Which crystal, of 12 films that contain sulfur, reaches an electron affinity of 4.01 eV, within 0.06 eV? Candidates are calculated singly with LAK in VASP. Structures had been relaxed with PBE before these calculations.

The table lists the band gap of each candidate, taken from earlier calculations.

```
candidate	crystal structure	film	band gap (eV)
Cd3TeSeS(100)	Imm2	8.9 Å	1.6
CoSbS(001)	P2_13	11.7 Å	0.5
TaTlS3(010)	Pnma	5.3 Å	1.7
ZnS(10-10)	wurtzite	10.0 Å	3.0
MgCdSeS(11-20)	R3m	8.4 Å	2.8
Cd4HgS5(100)	I-4m2	6.3 Å	1.9
Rh2S3(0001)	R-3c	7.9 Å	0.4
MgCd4TeS4(100)	I-4m2	8.6 Å	1.5
NaBiSeS(11-20)	R3m	8.3 Å	2.1
MgCdS2(11-20)	P3m1	8.2 Å	3.1
CuAgS(010)	Cmcm	6.8 Å	1.0
Lu2SO2(0001)	–	12 Å, S at the surface	2.9
```

For films that contain sulfur, earlier results link a larger band gap to a smaller electron affinity in most cases, which helps pick the next candidate.

The first candidate is MgCdS2(11-20), with an electron affinity of 3.59 eV.

The result falls short of the target, so a crystal with a smaller band gap follows. NaBiSeS(11-20), with 2.1 eV, gives 2.99 eV.

The result for NaBiSeS(11-20) moved away from the target, against the rule of thumb. So the band gap is not all that counts. The search continues. Since the value is too low, Rh2S3(0001) is tried next for its smaller band gap of 0.4 eV. It gives 4.92 eV.

The last two results, joined by a straight line, reach the target at a band gap of about 1.2 eV. Of those left, CuAgS(010) (1.0 eV) is closest. It gives 4.05 eV.

This crystal meets the target of 4.01 eV, and the search ends after four runs.